The aim here is to find the biaxial strain in the (0001) plane at which TiMoGe2 (P-6m2) has a density of 7.556 g/cm³, give or take 0.008 g/cm³. Each run uses r2SCAN in GPAW. For this, the options are 0, +0.8, +1.6 and +2.4 %, with nothing outside that list.

First up is +1.6 %, giving 7.460 g/cm³.

The current value is too low. It is known that stretching a crystal usually lowers its density, so 0 % is the sensible next setting. It gives 7.561 g/cm³.

This is close enough to 7.556 g/cm³, and the search ends.